Using CP2K and optB88-vdW, a series of runs was performed on ZrHfN2 (P-6m2) to locate the thickness of a film with (11-20) faces at which its density of states near the Fermi level equals 0.658 states/eV per atom within 0.010 states/eV per atom. All calculations start from structures relaxed with r2SCAN. Results can be obtained at 4.7, 6.3, 7.9 and 9.4 Å, but not at intermediate or further settings.

The search begins at 7.9 Å, where the result is 0.493 states/eV per atom.

Being below the target, the first value does not by itself indicate how to proceed, so 6.3 Å is tried next and gives 0.521 states/eV per atom.

Since the last change was in the correct direction but insufficient, 4.7 Å is tried next and yields 0.658 states/eV per atom.

The tolerance is satisfied with this run, which concludes the search after three runs.